**Finding a target mean nearest-neighbour distance among crystals that contain platinum**

Calculations with r2SCAN in VASP 6.6.1, one candidate at a time, should find which of 13 crystals that contain platinum has a mean nearest-neighbour distance of 2.372 Å within 0.020 Å.

The known mean atomic mass of all candidates appears in the following table.

| candidate | mean atomic mass (u) |
|---|---|
| TiAlCuPt (F-43m) | 83.4 |
| HfPtSi2 (Pmma) | 107.4 |
| Fe2PtSi (F-43m) | 83.7 |
| PtPb4 (Ccce) | 204.8 |
| HgPt3O6 (Cmmm) | 88.2 |
| Sr2AgPt (R3m) | 119.5 |
| NbCo2Pt (Heusler) | 101.5 |
| NiPt2IrSi4 (Pm) | 94.2 |
| NiPd3Pt4Si8 (Pm) | 86.4 |
| MnPt (R-3m) | 125.0 |
| Ga7Pt3 (Im-3m) | 107.3 |
| LiY2Pt (Heusler) | 95.0 |
| NiPtSi2 (Pmn2_1) | 77.5 |

To choose among the candidates, the search uses what earlier results show for crystals that contain platinum, namely that a higher mean atomic mass mostly comes with a larger mean nearest-neighbour distance.

A first calculation for HgPt3O6 yields 2.043 Å. The value falls short, so the search moves to a higher mean atomic mass. MnPt, at 125.0 u, returns 2.698 Å. Joining the last two results by a straight line, we expect the target at a mean atomic mass of about 106.7 u. Ga7Pt3, at 107.3 u, lies nearest and gives 2.580 Å. This is too high, so the next candidate has a lower mean atomic mass: NiPt2IrSi4, with 94.2 u. It gives 2.368 Å. So the search ends here, with the crystal it looks for.